One candidate at a time, PET-OMat-S calculations in UPET 0.3.1 give the maximum zone-centre phonon frequency without LO shift of 10 crystals that contain tantalum, until one reaches 667 cm⁻¹ within 10 cm⁻¹. The table lists the known mean atomic mass of every candidate.

```
candidate          mean atomic mass (u)
Ta3Al (Pm-3n)                       142
Ta6AlSiC4 (P-6m2)                    99
HfTiTaAl9 (Fmm2)                     54
TaC (rock salt)                      96
Ta2SiGe (Pmmm)                      116
TaNbVC3 (P3m1)                       60
Ta2Nb3N5 (C2/m)                      71
Ta2NbSiO8 (P-4m2)                    51
HfTa2Nb2N5 (R-3m)                    80
TaSi6C7 (R3m)                        31
```

Among crystals that contain tantalum, a higher mean atomic mass has mostly gone with a lower maximum zone-centre phonon frequency without LO shift in earlier results. The search uses this as a guide.

1. First, Ta6AlSiC4 is calculated: 644 cm⁻¹.
2. The result is too low. Next is TaC, whose mean atomic mass is lower (96 u), giving 518 cm⁻¹.
3. The result for TaC runs against the rule of thumb and away from the target, showing that more than the mean atomic mass counts. The search goes on. To raise the result, Ta2Nb3N5 is chosen for its lower mean atomic mass of 71 u. It gives 590 cm⁻¹.
4. A straight line through the last two results puts the target at a mean atomic mass of about 44 u. Of those left, Ta2NbSiO8 comes nearest (51 u) and gives 672 cm⁻¹.

This lies within tolerance, so this crystal is the one sought.